The question for ZnTe (zinc blende) is which biaxial strain in the (001) plane gives a band gap of 1.79 eV within 0.01 eV. Runs with r2SCAN+D3(BJ) in VASP settle it. The setting can take the values -1, 0, +1 and +2 %, and runs at intermediate settings are not possible.

We start at 0 % and obtain 1.89 eV. Too high, but a single run does not tell us the direction. At +1 % the result is 1.79 eV. That meets the target of 1.79 eV within the tolerance. The search ends after two runs.